# Finding the strain along [110] under uniaxial stress at which Ni3Cu (I4/mmm) reaches a chosen density

The aim here is a density of 8.898 g/cm³ for Ni3Cu (I4/mmm), accurate to 0.010 g/cm³, and the setting to vary is the strain along [110] under uniaxial stress. All runs use PBE in VASP. We should keep in mind that runs can only be made at the following settings: -3, -1.5, 0, +1.5 and +3 %.

At −3 %, the starting point, the result is 9.059 g/cm³. The value so far is too high. Since stretching a crystal usually lowers its density, the next setting should lie on the side this indicates, and so we take 0 %, which gives 8.942 g/cm³. A linear estimate from the last two runs puts the target at roughly +1.1 %. The nearest setting is +1.5 %, which gives 8.893 g/cm³. This meets the target: at +1.5 % the value is 8.893 g/cm³, after three runs in all.